At which thickness of a film with (10-10) faces does the work function of MnNiTe2 (P-3m1) reach 4.693 eV, within 0.005 eV? Runs with WC in SIESTA answer this. The structures used here had earlier been relaxed with PBE. Runs are restricted to 3.5, 7, 10.5 and 14.1 Å, and the search is confined to these settings.

At 3.5 Å, the first calculation gives 4.502 eV. The first run used the setting at one end of the range, and its result was too low. Only settings on one side remain, so the next run used 10.5 Å, which gave 4.682 eV. Still short of the target in the right direction, the search continues at 14.1 Å. It gives 4.694 eV. Since the result is within the tolerance, the search ends.